Dependence of the volume per atom of Al3Pd4Ge (R3) on the share of Pd replaced by Pt

The question is at which share of Pd replaced by Pt the volume per atom of Al3Pd4Ge (R3) reaches 14.867 Å³, within 0.008 Å³. Calculations with MACE-MPA-0 in MACE provide the answer. Only the settings 0, 25, 50, 75 and 100 % can be examined, as the runs are restricted to these values.

Starting at 0 %, the calculation gives 14.780 Å³. With the first run placed at one end of the range of settings and its result too low, the remaining candidates all lay on one side, and the following run, at 25 %, gave 14.786 Å³.

The previous step fell short of the target, so the setting was taken further, to 50 %, where the value is 14.821 Å³. A linear estimate based on the two most recent runs places the target near 83 %, so the next calculation is made at 75 %, the closest available setting. It yields 14.868 Å³. That result falls within the tolerance, which brought the search to an end.

All runs mentioned in the preceding account are summarized below in their original order.

| share replaced (%) | volume per atom (Å³) |
|---|---|
| 0 | 14.780 |
| 25 | 14.786 |
| 50 | 14.821 |
| 75 | 14.868 |